Search for a target density of states near the Fermi level among crystals that contain rhodium

We sought the crystal among 12 crystals that contain rhodium whose density of states near the Fermi level is 1.09 states/eV per atom, within 0.03 states/eV per atom. The density of states near the Fermi level was calculated for one candidate at a time with r2SCAN in VASP. The crystal structures had been relaxed beforehand with a different method, PBE.

Each candidate is listed below with its known mean atomic mass.

| candidate | mean atomic mass (u) |
|---|---|
| Al2CuRh (P4mm) | 55.1 |
| Co2AgRh (P3m1) | 82.2 |
| Rh3Re (P6_3/mmc) | 123.7 |
| CoRh (WC type) | 80.9 |
| FeNi2Rh (P3m1) | 69.0 |
| Al2PtRh (P4/mmm) | 88.0 |
| Zr2Rh3Mo (R-3m) | 97.9 |
| RhRu2 (CdI2 type) | 101.7 |
| Mn3Al3Rh2 (P-6m2) | 56.4 |
| Rh2Ir (CdI2 type) | 132.7 |
| Co2Rh (CdI2 type) | 73.6 |
| Al4CoRhIr2 (P4/mmm) | 81.8 |

Among crystals that contain rhodium, a higher mean atomic mass mostly goes with a higher density of states near the Fermi level, according to earlier results. We use this to guide the search.

Co2AgRh was calculated first and gave a density of states near the Fermi level of 0.71 states/eV per atom. To raise the result, the next candidate needed a higher mean atomic mass. RhRu2, with 101.7 u, gave 1.05 states/eV per atom. Since the value was below the target, we chose a crystal with a higher mean atomic mass. The choice was Rh3Re, at 123.7 u, which gave 1.10 states/eV per atom. It is therefore the crystal that was looked for. The search required three runs.